Volume per atom and the pressure of Hf (diamond)

Calculations with revPBE in the unnamed code show at which volume per atom the pressure of Hf (diamond) comes to 0.2 GPa, within 0.3 GPa. The calculations can be done at 33.458, 36.367, 37.822 and 40.731 Å³ only.

We start at 33.458 Å³. The result is 2.6 GPa. A value that is too high calls for a change of setting. Since a smaller volume means a higher pressure, the change went toward 36.367 Å³. This gave 0.0 GPa. This matches the target within the tolerance, so the search ends after two runs.